Which of these 12 crystals that contain cadmium has a band gap of 2.491 eV, give or take 0.070 eV? One candidate at a time, PBE0@PBE calculations in GPAW answer that. For the structures themselves, a prior relaxation with PBEsol was used.

The table lists the known mean atomic mass for each candidate.

```
candidate      structure  mean atomic mass (u)
Cd3Te2S            I-4m2                   104
MgZnCd2Te4        P222_1                   103
Zn2CdSe3          P6_3mc                    80
Cs2Cd2Br3F3         R-3m                    79
Cd5SnSe4S2          P3m1                    88
MgZn2CdSe4            Pm                    73
Cd6TeSe2S3            Cm                    88
Cd8Te5S3            P3m1                   102
ZnCd2S3           Cmc2_1                    64
ZnCd2Te3          Cmc2_1                   112
Cs2CdPbBr3Cl3       R-3m                    93
CdF2              rutile                    50
```

For crystals that contain cadmium, earlier results suggest that a higher mean atomic mass usually comes with a smaller band gap, so the choice follows that trend.

I began with Cd8Te5S3 and got a band gap of 1.473 eV.

Since the result is below the target, I picked Cd5SnSe4S2, with a lower mean atomic mass of 88 u, and got 1.876 eV.

From a linear estimate, the target should be near a mean atomic mass of 67 u. Among the remaining crystals, ZnCd2S3 (64 u) is closest and gives 3.188 eV.

Drawing a straight line through the last two points, the target sits near a mean atomic mass of 77 u. The closest remaining candidate is Cs2Cd2Br3F3 at 79 u, which gives 2.739 eV.

That is too high, so a crystal with a higher mean atomic mass comes next: Zn2CdSe3, whose mean atomic mass is 80 u. It gives 2.487 eV.

With that, the search is over, since this crystal meets the target within tolerance.